This search looks for the pressure that gives CoSbS3 (P4mm) a lattice parameter a of 4.157 Å ± 0.004 Å. The runs are made with PBEsol in VASP. Runs are possible only at 0, 2.5, 5 and 7.5 GPa.

The search starts at 0 GPa. The result is 4.178 Å. So far the value is too high. It is known that pressure usually shortens the lattice parameters. This points to 2.5 GPa as the next setting. The result is 4.155 Å. This matches the target of 4.157 Å within the tolerance. The search stops here.